### Selecting among crystals that contain tellurium by their effective hole mass

Which of 8 crystals that contain tellurium has an effective hole mass of 0.238 mₑ, within 0.040 mₑ? The effective hole mass was calculated for one candidate at a time with GLLB-SC in GPAW 26.7.0. The geometries were taken from an earlier relaxation performed with rev-vdW-DF2. The table below gives, for each candidate, the band gap obtained in earlier calculations.

| candidate | structure | band gap (eV) |
|---|---|---|
| W3MoTeSe2S5 | Pm | 1.35 |
| Ge4TeSeS2 | Pc | 0.97 |
| SiSnTe2F2 | Pmn2_1 | 1.09 |
| WMoTe2SeS | P3m1 | 0.84 |
| Mo4Te7Se | P3m1 | 0.71 |
| GeBi3SbTe7 | P3m1 | 0.71 |
| GeBiSb3Te7 | P3m1 | 0.44 |
| PbBi2Sb2Te7 | P3m1 | 0.52 |

In earlier results for crystals that contain tellurium, crystals with a larger band gap have mostly shown a larger effective hole mass. This observation is used to choose among the candidates. The value obtained for W3MoTeSe2S5, the starting candidate, is 0.956 mₑ. The value lies above the target. Ge4TeSeS2, whose band gap is smaller at 0.97 eV, is therefore calculated next and gives 0.261 mₑ. This crystal meets the target within the tolerance and is the one sought.